Searching crystals of space group R-3 for one with the wanted minimum direct gap

I went looking among 10 crystals of space group R-3 for one with a minimum direct gap of 0.923 eV (tolerance 0.100 eV), running ABINIT 10.8.3 with PBE on one candidate after another. I should mention that the geometries were relaxed beforehand with PBEsol. These are the candidates, each with its known mean atomic mass:

| candidate | mean atomic mass (u) |
|---|---|
| Al3InO6 | 29.18 |
| Li8GeO6 | 14.94 |
| Al3GaO6 | 24.67 |
| Na2MoSiO6 | 26.60 |
| Li8SnO6 | 18.01 |
| MgZrB2O6 | 23.31 |
| Na2MoSnO6 | 35.66 |
| YAl3O6 | 26.58 |
| ZnSnBr6 | 82.94 |
| AlGaO3 | 28.94 |

From what we already know about crystals of space group R-3, a smaller minimum direct gap usually comes with a higher mean atomic mass. That guided the next pick.

1. I began with Al3GaO6 and found a minimum direct gap of 4.848 eV.
2. That was too high. I tried ZnSnBr6 next, with a mean atomic mass of 82.94 u, which is higher, and found 0.867 eV.

That makes this the crystal I was after, matching 0.923 eV closely enough.